Runs with HSE06 in VASP are used to find the thickness of a film with (110) faces at which the minimum direct gap of ScN (zinc blende) equals 2.66 eV within 0.01 eV. A relaxation with r2SCAN preceded these calculations and fixed the structures. Calculations are available only at the following settings: 5.1, 6.8, 8.6 and 10.3 Å.

Starting at 5.1 Å, the run gives 2.36 eV.

Starting at an extreme setting gave a value below the target. The remaining candidates therefore all lie on one side, and 6.8 Å is tried next. The result is 2.64 eV.

Moving further in the same direction, to 8.6 Å, gives 2.66 eV.

Here the result meets the tolerance, and the search ends.